### Matching a required minimum direct gap across crystals of 5 elements

Using PBEsol in GPAW, we calculated the minimum direct gap for one candidate at a time in order to find which of 12 crystals of 5 elements reaches 3.28 eV within 0.10 eV. Earlier calculations provide the formation energy of each candidate. These are collected in the following table.

\begin{tabular}{lrr}
\hline
candidate & structure & formation energy (eV/atom) \\
\hline
ZrHf2Si2GeN8 & C2 & -1.124 \\
CsKSnH6O6 & R3 & -1.400 \\
Cs2AlInBr4Cl2 & I4/mmm & -1.528 \\
AlGaCu2Se2S2 & C2 & -0.620 \\
CsRbSn2Pb2O7 & P3 & -1.458 \\
CaHfSnPbO6 & F-43m & -2.363 \\
BaSrZrGeO6 & F-43m & -2.873 \\
CsRbLiInCl6 & F-43m & -1.717 \\
ZrHfTiSiO8 & I-4 & -3.241 \\
HfSiGePbO8 & P2 & -2.091 \\
Ba4Y2ScSbSe10 & Cm & -1.711 \\
CsRbAgSbCl6 & F-43m & -1.331 \\
\hline
\end{tabular}

The selection relied on a trend seen in earlier results for crystals of 5 elements, in which a higher formation energy usually accompanies a smaller minimum direct gap.

The search started with Ba4Y2ScSbSe10, yielding 1.15 eV. To raise the value, a candidate with a lower formation energy was selected. ZrHfTiSiO8, with -3.241 eV/atom, gave 3.45 eV. A straight line through the last two results places the target at a formation energy of about -3.128 eV/atom. Of the remaining candidates, BaSrZrGeO6 (-2.873 eV/atom) comes closest, and it gave 4.15 eV. The result for BaSrZrGeO6 moved away from the target, contrary to the rule of thumb, which indicates that the formation energy is not the only factor. The search was nevertheless continued. With the result above the target, the search moved to CaHfSnPbO6, whose formation energy is higher at -2.363 eV/atom, and obtained 3.29 eV. This crystal thus satisfies the target of 3.28 eV and concludes the search.